### Screening crystals that contain barium for a given band gap

Which of 10 crystals that contain barium has a band gap of 1.426 eV, within 0.300 eV? We calculate the band gap for one candidate at a time with PBEsol+D3(BJ) in GPAW. Before these calculations, all structures were relaxed with PBE. We already know the mean atomic mass of each candidate, collected in the table below.

```
candidate             mean atomic mass (u)
BaCuSbF (P4/nmm)                        85
BaSrF4 (Fd-3m)                          50
Ba3Zn3P2TeO14 (P321)                    44
BaSb2O6 (P-31m)                         53
Ba2MgB6O12 (R-3)                        26
Ba8Bi2AsP (Amm2)                       135
BaSrF4 (R-3m)                           50
BaSeS (Cc)                              83
BaSr3F8 (Pm-3m)                         46
Ba3Hg3As2P (P-6)                       133
```

Among crystals that contain barium, earlier results indicate that the mean atomic mass and the band gap tend to move in opposite directions. This is used to guide the choice.

1. We begin with Ba2MgB6O12, whose band gap comes out as 5.067 eV.
2. Too high, so a higher mean atomic mass is called for. The next choice is BaSeS, at 83 u, and it yields 0.988 eV.
3. The last result is too low, which points to a crystal with a lower mean atomic mass. For BaSb2O6, with 53 u, we get 2.751 eV.

Taken together, the results and the rule behind the search suggest that the wanted crystal has a mean atomic mass somewhere between 53 u and 83 u. Among the candidates not yet tried, there is none in that range, and so the search closes without a match. Of everything computed, BaSeS's 0.988 eV came nearest.